**Control of the density of Ti2NbWO8 (Cm) through the biaxial strain in the (001) plane**

This section finds the biaxial strain in the (001) plane that gives Ti2NbWO8 (Cm) a density of 5.50 g/cm³, within 0.01 g/cm³. All runs used r2SCAN as implemented in the unnamed plane-wave code. Only -0.5, 0, +0.5 and +1 % are available as settings for the runs.

The run at 0 % gives 5.58 g/cm³.

It is known that stretching a crystal usually lowers its density. The result so far was too high, so the next setting was +0.5 %. This gave 5.54 g/cm³.

From a straight line through the last two results, the target lies at about +1.00 %. At +1 %, the closest setting, the value is 5.50 g/cm³.

The target was 5.50 g/cm³, and this result is within the tolerance. The search ended after three runs.